## Finding the biaxial strain in the (010) plane that gives Si2GeO6 (C222) a chosen density

The biaxial strain in the (010) plane is varied until the density of Si2GeO6 (C222), calculated with rigid-ion Morse in LAMMPS, lies within 0.005 g/cm³ of 2.759 g/cm³. Calculations are available only at -2, -1, 0, +1 and +2 %.

A first run at 0 % yields 2.786 g/cm³. The value so far is too high. Since stretching a crystal usually lowers its density, the next setting is +2 %, which gives 2.739 g/cm³. Through the last two results, a straight line meets the target at about +1.1 %, so the next run is at +1 %. It gives 2.761 g/cm³. That lies close enough to the target of 2.759 g/cm³, and the search stops here.

The complete set of runs, in chronological order, is given in the table.

\begin{tabular}{lr}
\hline
strain (\%) & density (g/cm³) \\
\hline
0 & 2.786 \\
2 & 2.739 \\
1 & 2.761 \\
\hline
\end{tabular}